Our question is simple to state: what biaxial strain in the (0001) plane brings the density of AlCu (R-3m) to 5.646 g/cm³, to within 0.010 g/cm³? Calculations with PBEsol in VASP will tell us. Runs are available at -3, -2, -1 and 0 % and at no other settings.

A first calculation at -3 % yields 5.912 g/cm³. The result is too high, and stretching a crystal usually lowers its density. Following that, we choose -1 % for the next run and obtain 5.732 g/cm³. The straight line through our last two points crosses the target near 0.0 %. Running at 0 %, the closest setting, gives 5.644 g/cm³. That result is close enough to 5.646 g/cm³, and we can stop.